This section searches 10 sheets that contain tellurium for an energy above the bulk of 0.25 J/m² within 0.01 J/m². Each candidate is calculated in turn with LDA in Quantum ESPRESSO. Previous calculations already determine the mean nearest-neighbour distance for every candidate, which the table summarises.

| candidate | form | mean nearest-neighbour distance (Å) |
|---|---|---|
| MoTeS | 3 layers | 2.4978 |
| GaGeTe | 2 layers | 2.4827 |
| Sc2Te3 | single layer | 2.8228 |
| Al2TeSe | 3 layers | 2.5300 |
| Sb2Te3 | 2 layers | 3.0037 |
| Bi2Te3 | 2 layers | 3.0661 |
| MoTe2 | 4 layers | 2.7007 |
| In2Te3 | single layer | 2.8876 |
| B2TeC | single layer | 1.7822 |
| ZrTe2 | 5 layers | 2.8608 |

For sheets that contain tellurium, earlier results link a larger mean nearest-neighbour distance to a mostly higher energy above the bulk, and the search relies on this link. We calculate In2Te3 first and obtain 0.41 J/m². Since the result is too high, the next candidate has a smaller mean nearest-neighbour distance. We choose GaGeTe (2.4827 Å) and obtain 0.18 J/m². A straight line through the last two results crosses the target at a mean nearest-neighbour distance near 2.6059 Å. We therefore calculate Al2TeSe, whose mean nearest-neighbour distance of 2.5300 Å is closest, and get 0.16 J/m². The result for Al2TeSe moves away from the target, against the rule of thumb, so the mean nearest-neighbour distance does not decide the matter on its own. Since the result is too low, the next candidate has a larger mean nearest-neighbour distance. We choose ZrTe2 (2.8608 Å) and obtain 0.39 J/m². The last two results, joined by a straight line, point to a mean nearest-neighbour distance of about 2.6594 Å. Among the candidates left, MoTe2 with 2.7007 Å is nearest, and its result is 0.24 J/m². This crystal meets the target of 0.25 J/m², and the search stops.